### Screening crystals that contain lead by band gap

Which of 10 crystals that contain lead has a band gap of 1.2 eV, within 0.2 eV? Candidates are calculated one at a time with PW91 using Quantum ESPRESSO. The structures used here come from an earlier relaxation with PBE. The mean atomic mass is already known for each candidate. It is listed below.

```json
[
  {"candidate": "Cs4PbCl6", "structure": "R-3c", "mean atomic mass (u)": 86.5},
  {"candidate": "Rb2SrPbBr6", "structure": "P2_1/c", "mean atomic mass (u)": 94.5},
  {"candidate": "SnPb", "structure": "CsCl type", "mean atomic mass (u)": 163.0},
  {"candidate": "Pb2TeS", "structure": "P4/mmm", "mean atomic mass (u)": 143.5},
  {"candidate": "SnPbBiP", "structure": "R3m", "mean atomic mass (u)": 141.5},
  {"candidate": "HfTiPb2O6", "structure": "P4mm", "mean atomic mass (u)": 73.7},
  {"candidate": "PtPbBr6", "structure": "R-3m", "mean atomic mass (u)": 110.2},
  {"candidate": "Si4PbC5", "structure": "R3m", "mean atomic mass (u)": 38.0},
  {"candidate": "CdPbS2", "structure": "R3m", "mean atomic mass (u)": 95.9},
  {"candidate": "Rb4PbCl6", "structure": "R-3c", "mean atomic mass (u)": 69.3}
]
```

For crystals that contain lead, earlier data link mean atomic mass and band gap in opposite directions. A higher mean atomic mass mostly comes with a smaller band gap. The search follows this link. Candidate one is Pb2TeS. Its calculated band gap is 0.2 eV. This lies below the target. Next is PtPbBr6, whose mean atomic mass is lower, at 110.2 u. Its result is 1.1 eV. This crystal meets the target. No further candidates were checked.